The aim is to find, among 16 crystals that contain iodine, one whose mean nearest-neighbour distance equals 2.468 Å within 0.070 Å. Candidates are calculated one at a time with r2SCAN+D3(BJ)-ATM, using the unnamed plane-wave code. Below, each candidate is listed with its known mean atomic mass.

```
candidate            mean atomic mass (u)
H2C6S2I2O (P-1)                      31.4
Be2PI (R3m)                          44.0
SrHgPI (Pmm2)                       111.5
ZrHfP2I2 (Pm)                        97.6
SbI3ClF7 (P1)                        55.9
HC4IN (P-1)                          27.1
Na3CuI4 (R-3m)                       80.0
Cs4GeSnI11Cl (Cm)                   119.7
AlGaI6O18 (P3)                       44.1
Cs4GeSnI12 (R-3m)                   124.8
SnH9C3I (P2_1/m)                     20.8
Cs4GeSnI7Cl5 (P1)                    99.4
SbI3Cl8 (P-1)                        65.5
H2SeC6S2I2 (P-1)                     36.2
Cs4GeSnICl11 (Cm)                    68.9
CsNaPdI2Br4 (I-4m2)                  92.9
```

Earlier results for crystals that contain iodine link a higher mean atomic mass to a larger mean nearest-neighbour distance in most cases, and the candidates are chosen accordingly.

The calculation begins with H2C6S2I2O and yields 1.426 Å. The value is too low. We therefore turn to Na3CuI4, whose mean atomic mass is higher at 80.0 u, and obtain 3.073 Å. A straight line through the last two results puts the target at a mean atomic mass of about 62.1 u. Of the remaining candidates, SbI3Cl8 comes nearest (65.5 u), and it gives 2.427 Å. With a result matching 2.468 Å, this crystal is the one sought, identified after three runs.